Our task is to find the biaxial strain in the (001) plane for which the band gap of PbSe (rock salt) comes to 0.412 eV, allowing a deviation of 0.010 eV. The calculations are done with PBE+rVV10L in VASP. Only a fixed set of settings is available for the runs, namely -2, -1, 0, +1 and +2 %.

The first run, at +1 %, gives 0.376 eV.

The value is too low so far. Since one result says nothing about the direction, we try a second setting, +2 %, and obtain 0.416 eV.

That is close enough to the target of 0.412 eV, and no further runs were needed. In total the search took two runs.